This search looks for the strain along [010] under uniaxial stress that gives AlGa3Sb4 (Amm2) a volume per atom of 28.200 Å³, within 0.030 Å³. Each run is a calculation with LDA in VASP. The calculations could be run only at -2, -1, 0, +1 and +2 %.

We start at 0 %. The result is 28.045 Å³.

The value stands too low at this point. Because stretching a crystal usually gives it more volume, the right move is clear. The search goes to +2 %. There it finds 28.321 Å³.

Following a straight line through the last two points leads to about +1.1 %. The nearest setting on offer is +1 %, and it yields 28.183 Å³.

That counts as a match for 28.200 Å³. The search stops after three runs.